### Finding a crystal with a target density among crystals of space group R-3c that contain antimony

The aim is to find, among 9 crystals of space group R-3c that contain antimony, one with a density of 4.2 g/cm³ to within 0.1 g/cm³. I compute the density for one candidate at a time using PBE in the unnamed code. The following table lists the mean atomic mass of all candidates, which is known beforehand.

| candidate | mean atomic mass (u) |
|---|---|
| Sn3Sb2 | 119.9 |
| Sb2Se3 | 96.1 |
| Sb2As3 | 93.7 |
| Ca2Sb3 | 89.1 |
| Zn2Sb3 | 99.2 |
| Na3Sb2 | 62.5 |
| Sn2Sb3 | 120.5 |
| Sb3As2 | 103.0 |
| Si3Sb2 | 65.6 |

Among crystals of space group R-3c that contain antimony, a higher mean atomic mass has mostly gone with a higher density in earlier results, and I rely on this to choose among the candidates.

I start with Sn3Sb2, whose density comes out as 6.2 g/cm³. Since the value is too high, the next candidate should have a lower mean atomic mass. I take Si3Sb2 (65.6 u), which yields 4.3 g/cm³. This crystal matches the target of 4.2 g/cm³ within the tolerance, so it is the one I was looking for. The search took two runs.